Which of 8 crystals of space group Imm2 that contain iridium comes to a shear modulus of 105.55 GPa, within 3.00 GPa? Calculations with MACE-MPA-0 in MACE, made one candidate at a time, answer this. I list below the mean nearest-neighbour distance of the candidates, as known from earlier calculations.

```
candidate       mean nearest-neighbour distance (Å)
CoIrRu                                       2.6253
CoNiIrSi6                                    2.3420
Fe2Ni4Ir3                                    2.5538
NbIrRu2O8                                    1.9926
NiIrRuSi6                                    2.3956
NbRhIr2O8                                    1.9989
Ti3Al3Co2IrRu3                               2.5773
Ti3Al3CoIr2Ru3                               2.5971
```

In earlier results for crystals of space group Imm2 that contain iridium, those with a larger mean nearest-neighbour distance mostly had a higher shear modulus. I relied on this when choosing the next candidate.

I began with NbIrRu2O8, which gave 61.75 GPa.

This is too low, so I turned to a crystal with a larger mean nearest-neighbour distance: CoNiIrSi6, whose mean nearest-neighbour distance is 2.3420 Å. It gave 45.35 GPa.

With CoNiIrSi6, the value moved away from the target instead of toward it, so the mean nearest-neighbour distance cannot be the only factor. With the result too low, a larger mean nearest-neighbour distance was called for, and Ti3Al3CoIr2Ru3 (2.5971 Å) came next, giving 115.60 GPa.

A straight line through the last two results put the target at a mean nearest-neighbour distance of about 2.5606 Å. Of the remaining candidates, Fe2Ni4Ir3 came nearest (2.5538 Å) and gave 106.65 GPa.

Its value matches the target of 105.55 GPa within the tolerance, so this is the crystal I was looking for.